One candidate at a time, SevenNet-0 calculations in SevenNet 0.13.0 give the maximum zone-centre phonon frequency without LO shift of 10 crystals of four elements, until one reaches 686.42 cm⁻¹ within 20.00 cm⁻¹. The table lists the mean nearest-neighbour distance of the candidates, taken from earlier calculations.

```
candidate	mean nearest-neighbour distance (Å)
Ag2Au2SeS (Amm2)	2.48
LaLu2YO6 (R32)	2.20
LiYbRhSb (F-43m)	2.87
NaLaPb2O6 (Amm2)	2.22
VFeCoNi (Pmmm)	2.45
AlGa4SbAs4 (R3m)	2.50
Ba3Sc2O5F2 (I4/mmm)	2.33
Mn2Fe2Co3Pt7 (P4mm)	2.64
La3Al2FeO9 (P4/mmm)	2.07
Cs2CuAsBr6 (Fm-3m)	2.94
```

The choice is guided by earlier results for crystals of four elements: where the mean nearest-neighbour distance is larger, the maximum zone-centre phonon frequency without LO shift is mostly lower. Ag2Au2SeS comes first and gives 255.98 cm⁻¹. To raise the result, La3Al2FeO9 is chosen for its smaller mean nearest-neighbour distance of 2.07 Å. It gives 686.33 cm⁻¹. This crystal satisfies the target within tolerance and is the one sought.